**Search over biaxial strain in the (001) plane for a set density of Si6GeC5 (Cm)**

Aim: find the biaxial strain in the (001) plane at which Si6GeC5 (Cm) has a density of 3.434 g/cm³ (tolerance 0.004 g/cm³). Method: PBE, run in VASP. Possible settings for the runs: -0.5, 0, +0.5 and +1 % only.

Began at 0 % and got 3.494 g/cm³. As the value is too high and stretching a crystal usually lowers its density, the search moves to +0.5 %. This gives 3.466 g/cm³. Drawing a straight line through the last two points puts the target near +1.07 %. The closest setting on offer is +1 %. Result: 3.437 g/cm³. Inside the tolerance, so search finished. Total: three runs.